### Solution: tuning the density of ZrHf2TiO8 (Pm) through the strain along [010] under uniaxial stress

I want the strain along [010] under uniaxial stress at which ZrHf2TiO8 (Pm) has a density of 7.79 g/cm³, to within 0.01 g/cm³. To find it, I run PBEsol calculations in VASP. Only the following settings can be computed: -1.6, -0.8, 0, +0.8 and +1.6 %.

The first run, at 0 %, gives 7.83 g/cm³.

The result is too high. I know that stretching a crystal usually lowers its density, so the next setting is +0.8 %. It gives 7.80 g/cm³.

With this I have met the target of 7.79 g/cm³ after two runs.